The transverse strain of TiSi2 (Fddd) depends on the strain along [100] under uniaxial stress. The setting at which it reaches 0.25 %, within 0.03 %, is located here by calculations with MACE-MPA-0 in MACE. The available settings are restricted to -1.5, -0.75, +0.75 and +1.5 %, and no intermediate values can be computed.

Starting at +1.5 %, one obtains -0.27 %. At this stage the result is too low. It is known that a crystal that is stretched in one direction usually shrinks across it, and the search therefore moves to -0.75 %, where the value is 0.13 %. A linear estimate from the last two results places the target near -1.43 %. The run is therefore made at -1.5 %, the closest setting available, and yields 0.27 %. It agrees with the target of 0.25 % within the tolerance, which concludes the search.